## Matching a desired product of resistivity and mean free path within a set of elemental crystals

Suppose we need a crystal with a product of resistivity and mean free path of 9.575 ×10⁻¹⁶ Ω m², within 0.200 ×10⁻¹⁶ Ω m², from a set of 11 elemental crystals. Calculations with rev-vdW-DF2 in VASP are done for one candidate after another.

Earlier calculations give the Fermi velocity for every candidate, as listed in the following table.

\begin{tabular}{lrr}
\hline
candidate & structure & mean Fermi velocity (×10⁵ m/s) \\
\hline
Ag & fcc & 14.11 \\
Mg & hcp & 9.96 \\
Nb & bcc & 5.52 \\
Hf & fcc & 4.74 \\
W & bcc & 8.25 \\
Ir & fcc & 7.68 \\
Pt & fcc & 4.12 \\
Mo & bcc & 7.95 \\
Li & bcc & 8.37 \\
Ti & fcc & 3.50 \\
Ni & fcc & 2.80 \\
\hline
\end{tabular}

Earlier results help here. Among elemental crystals, those whose Fermi velocity is higher mostly have a product of resistivity and mean free path that is larger, and this guides the choice.

Starting with Nb, we obtain 3.926 ×10⁻¹⁶ Ω m².

Since the result is too low, we move to Mg, whose Fermi velocity of 9.96 ×10⁵ m/s is higher. Its result is 9.440 ×10⁻¹⁶ Ω m².

This is the crystal that was sought, so the search ends here.